Among 11 films that contain silicon, a crystal with an ionisation energy of 5.213 eV is sought, within a tolerance of 0.040 eV. Each candidate is calculated in turn, with HSEsol in VASP. Prior to these calculations, all structures had been relaxed using r2SCAN. For each candidate, the band gap is available from earlier work and is summarised here.

```json
[
  {"candidate": "MgSiAs2(110)", "crystal structure": "I-42d", "film": "10.5 Å", "band gap (eV)": 1.596},
  {"candidate": "Si3Sn(11-20)", "crystal structure": "P3m1", "film": "8.0 Å, H-capped", "band gap (eV)": 2.086},
  {"candidate": "HfSiSe(100)", "crystal structure": "P4/nmm", "film": "7.2 Å", "band gap (eV)": 0.198},
  {"candidate": "ZnSiN2(11-20)", "crystal structure": "P3m1", "film": "9.1 Å", "band gap (eV)": 2.305},
  {"candidate": "Si2Ge(11-20)", "crystal structure": "P3m1", "film": "5.8 Å, H-capped", "band gap (eV)": 2.125},
  {"candidate": "HfSi2C3(110)", "crystal structure": "Cmc2_1", "film": "14.9 Å", "band gap (eV)": 1.039},
  {"candidate": "Si5Sn(11-20)", "crystal structure": "P3m1", "film": "6.0 Å, H-capped", "band gap (eV)": 2.069},
  {"candidate": "SiGe(110)", "crystal structure": "zinc blende", "film": "9.8 Å, H-capped", "band gap (eV)": 1.652},
  {"candidate": "Si2Ge2SnC(11-20)", "crystal structure": "P3m1", "film": "7.6 Å", "band gap (eV)": 0.446},
  {"candidate": "Ag2HgSiTe4(100)", "crystal structure": "I-42m", "film": "9.4 Å", "band gap (eV)": 0.877},
  {"candidate": "CdSiBi2(110)", "crystal structure": "I-42d", "film": "11.5 Å", "band gap (eV)": 0.498}
]
```

For films that contain silicon, previous results indicate that the ionisation energy is mostly higher when the band gap is larger. This is used to order the candidates.

Starting with Si3Sn(11-20), the result was 5.152 eV.

As the value is too low, the search moved to a larger band gap, choosing Si2Ge(11-20) (2.125 eV). The calculation gave 5.202 eV.

The result matches the target of 5.213 eV, so this is the crystal that was looked for. The search took two runs.